Among 11 crystals that contain osmium, a crystal with a density of 18.7 g/cm³, within 0.4 g/cm³, was sought by calculating the density of one candidate after another with r2SCAN in GPAW.

Each candidate's mean atomic mass, which is known in advance, appears in the following table.

```
candidate          mean atomic mass (u)
Ga3Os (P4_2/mnm)                    100
HfOs2 (P6_3/mmc)                    186
Al2Os (Immm)                         81
Os2Ge3 (P-4c2)                      120
LuOs2Si2 (I4/mmm)                   122
YOs2 (P6_3/mmc)                     156
OsAs2 (Pnnm)                        113
OsSi (P2_13)                        109
Ta2OsW (Heusler)                    184
OsB2 (Pmmn)                          71
LaOs4As12 (Im-3)                    106
```

Among crystals that contain osmium, a higher mean atomic mass has in earlier results mostly gone with a higher density, which served as a guide in choosing the next candidate. The initial candidate, LuOs2Si2, has a calculated density of 12.5 g/cm³. As the value is below the target, HfOs2 is chosen next for its higher mean atomic mass of 186 u, and it gives 18.8 g/cm³. Its result meets the target of 18.7 g/cm³ within the tolerance, which identifies it as the crystal sought.